At which biaxial strain in the (001) plane would the volume per atom of Mo2B (I4/mcm) come to 12.33 Å³, within 0.01 Å³? We answered this with r2SCAN runs in VASP. The search was limited to the settings for which runs were possible, namely -0.5, 0, +0.5 and +1 %.

At 0 %, the first result was 12.18 Å³. So far the value had been too low. As stretching a crystal usually gives it more volume, the search continued at +0.5 %, where the result was 12.25 Å³. Following a straight line through the previous two runs to about +1.07 %, we ran at the nearest setting, +1 %, and obtained 12.32 Å³. It was within the tolerance, so the search stopped there.

The runs described above are summarised below in chronological order.

```
strain (%)  volume per atom (Å³)
0                          12.18
0.5                        12.25
1                          12.32
```